Which of the films with (11-20) faces has the wanted ionisation energy

There are 11 films with (11-20) faces to choose from, and the goal is an ionisation energy of 4.790 eV within 0.040 eV. Candidates are calculated in turn with PBE in GPAW 26.7.0.

For each candidate, the band gap from earlier calculations is as follows.

```
candidate          crystal structure                    film  band gap (eV)
Al2AsP(11-20)                    R3m                   6.0 Å            0.4
SiC(11-20)                  wurtzite         6.2 Å, H-capped            3.4
AlAs(11-20)                 wurtzite                  16.2 Å            1.5
Si3Ge4C(11-20)                  P3m1                   7.6 Å            0.3
PbSnS2(11-20)                   R-3m                   4.2 Å            1.5
GaAlAs2(11-20)                  P3m1                   8.1 Å            1.6
Cd2TeS(11-20)                      –  8 Å, Te at the surface            1.8
LiHF2(11-20)                    R-3m                   9.1 Å            7.5
MgSnBi2(11-20)                   R3m                   4.8 Å            0.6
Ge2SnTeSe2(11-20)               P3m1                   4.2 Å            1.0
InP(11-20)                  wurtzite                   4.2 Å            2.0
```

Earlier results for films with (11-20) faces show that those with a larger band gap mostly have a higher ionisation energy. That guides the choice of the next candidate. I started with SiC(11-20) and got an ionisation energy of 5.283 eV. To bring the value down, the next candidate has a smaller band gap: InP(11-20) (2.0 eV). The result is 5.593 eV. InP(11-20) broke the rule of thumb and moved the result away from the target, so more than the band gap is involved. The search continues. To bring the value down, the next candidate has a smaller band gap: Al2AsP(11-20) (0.4 eV). The result is 5.440 eV. The last result lies above the target. Going to a smaller band gap, the choice is Si3Ge4C(11-20) with 0.3 eV, giving 4.763 eV. That matches the target within the tolerance, so the search stops with this crystal.